Which of 13 crystals that contain bismuth has a Fermi velocity of 2.66 ×10⁵ m/s, within 0.40 ×10⁵ m/s? We answer this by calculating the Fermi velocity of one candidate after another with LDA in SIESTA.

For each candidate, the mean nearest-neighbour distance from earlier calculations is given below.

| candidate | mean nearest-neighbour distance (Å) |
|---|---|
| BiTe (rock salt) | 3.1943 |
| LiBi (CsCl type) | 3.0724 |
| AuBiPI (R3m) | 2.7841 |
| Zn2BiBr (P3m1) | 2.6601 |
| NbBiCl (R3m) | 2.6747 |
| Be2BiBr (P3m1) | 2.4000 |
| NbBiI (P3m1) | 2.8517 |
| In2Bi (antifluorite) | 3.1667 |
| InBi (P4/nmm) | 3.1031 |
| InBi (NiAs type) | 3.1038 |
| InBi (CsCl type) | 3.3041 |
| InIrBi (half-Heusler) | 2.8023 |
| GePbBiAs (R3m) | 2.6407 |

Among crystals that contain bismuth, a larger mean nearest-neighbour distance mostly goes with a higher Fermi velocity, according to earlier results. The search uses this trend.

InIrBi is calculated first and gives a Fermi velocity of 7.00 ×10⁵ m/s. This is above the target, so a crystal with a smaller mean nearest-neighbour distance is next: GePbBiAs, with 2.6407 Å. It gives 10.60 ×10⁵ m/s. Contrary to the rule of thumb, GePbBiAs moved the result away from the target. The mean nearest-neighbour distance thus does not determine the outcome alone, and the search goes on. To lower the result, we select Be2BiBr, with a smaller mean nearest-neighbour distance of 2.4000 Å. Its value is 2.86 ×10⁵ m/s. With a result matching 2.66 ×10⁵ m/s, this crystal is the one sought, identified after three runs.